### NaS (P6_3/mmc): reaching a target minimum direct gap by varying the biaxial strain in the (11-20) plane

This entry searches for the biaxial strain in the (11-20) plane at which NaS (P6_3/mmc) has a minimum direct gap of 2.378 eV, within 0.004 eV. All runs use HSE06@PBE in GPAW 26.7.0. Relaxation of the structures was done earlier, with PBEsol. Runs are available only at -3, -1.5, 0, +1.5 and +3 %.

First run: 0 %, giving 2.352 eV. This is below the target. To find the direction, a second run is made at -1.5 %. It gives 2.368 eV.

The last two runs, joined by a straight line, point to about -2.4 %. The closest available setting is -3 %, which gives 2.379 eV. That is close enough to 2.378 eV. Search done after three runs.